**Searching among crystals of 5 elements for a chosen effective electron mass**

Calculations with TPSS, run in VASP 6.6.1, are used here to find which of 10 crystals of 5 elements has an effective electron mass of 0.35 mₑ, within a tolerance of 0.01 mₑ, testing one candidate at a time. The crystal structures used here had been relaxed beforehand with a different method, r2SCAN. Here is the band gap for each candidate, as found in earlier calculations.

```
candidate,band gap (eV)
YSc4AlIn2N8 (C2/m),1.19
Al2Ga3InAs5P (Cm),0.83
BaNaTiBiO6 (F-43m),0.97
AlGa4InAs5P (Cm),0.70
BaSrTiPbO6 (Pmm2),1.47
Al2Ga2SbAs2P (Ama2),0.83
Al3Ga2InAs5P (Cm),1.20
Al8SbAs4PN2 (Fmm2),0.56
Y2ScAl8InN12 (Cm),2.77
Al2Ga2SbAs2P (Aem2),0.80
```

For crystals of 5 elements, earlier results suggest a useful rule: where the band gap is larger, the effective electron mass is mostly larger too. This helps decide which candidate to try. Starting with AlGa4InAs5P, we find an effective electron mass of 0.05 mₑ. The result is below the target. Turning to a crystal with a larger band gap, we pick BaSrTiPbO6 (1.47 eV) and get 0.52 mₑ. A linear estimate from the two latest results suggests a band gap of roughly 1.19 eV. Among those not yet tried, YSc4AlIn2N8 is nearest, with 1.19 eV. Its result is 0.39 mₑ. To bring the value down toward the target, we take BaNaTiBiO6, with a smaller band gap of 0.97 eV. Its result is 0.35 mₑ. This result is within the tolerance, and so this crystal is the answer to the search.